Which strain along [001] under uniaxial stress gives BP (zinc blende) a band gap of 0.979 eV, to within 0.009 eV? This is determined by calculations with PBEsol in VASP 6.6.1. The available settings are 0, +0.8, +1.6 and +2.4 %, and runs at any other setting are not possible.

At 0 %, the result is 1.112 eV.
Too high at the extreme setting, so the next run moves inward. At +0.8 % the result is 1.048 eV.
A linear estimate from the last two runs puts the target near +1.66 %. The next run is at +1.6 %, the closest setting available, and gives 0.985 eV.
This is within the tolerance, and the search ends after three runs.